The question here is which of 11 crystals of space group C2/m has a linear thermal expansion coefficient at 300 K of 10.1 ×10⁻⁶/K, within 0.6 ×10⁻⁶/K. We calculate the linear thermal expansion coefficient at 300 K one candidate at a time with PET-OMAD-S in UPET. The table below lists the bulk modulus for each candidate, taken from earlier calculations.

```
candidate   bulk modulus (GPa)
La4SeSO4                    98
Mg3As2                      54
Ba3SrLi4P4                  39
AlIn2Cu3O6                 147
Na2LiY3S6                   47
Na3Lu2YS6                   43
In2Si2O7                   158
SrCaCd4P4                   56
CsK2La3S6                   38
Lu2Si2O7                   141
Mg3Sb2                      45
```

For crystals of space group C2/m, earlier results suggest that a higher bulk modulus mostly goes with a smaller linear thermal expansion coefficient at 300 K. That tells us which candidate to try.

First up is Mg3Sb2, with a linear thermal expansion coefficient at 300 K of 17.0 ×10⁻⁶/K. The result exceeds the target, so a higher bulk modulus is needed. SrCaCd4P4 has 56 GPa and gives 14.9 ×10⁻⁶/K. The result exceeds the target. The next choice, Lu2Si2O7, has a higher bulk modulus of 141 GPa and gives -1.8 ×10⁻⁶/K. As the result falls short of the target, La4SeSO4, with a lower bulk modulus of 98 GPa, is calculated next and gives 10.1 ×10⁻⁶/K. This result is close enough to 10.1 ×10⁻⁶/K, which makes it the crystal we were after.